### Change in volume per atom of FeCoNiPt (Pmmm) as a function of pressure

Using VASP with PBE, runs for FeCoNiPt (Pmmm) at different values of pressure are made until the change in volume per atom comes within 0.100 % of -1.409 %. Runs can be done at 1.5, 3, 4.5 and 6 GPa only.

A first run is made at 6 GPa and gives -2.711 %.

Undershoot on run one, taken at the limit of the settings. Moving inward to 3 GPa, the value is -1.415 %. Close enough to -1.409 %. Done after two runs.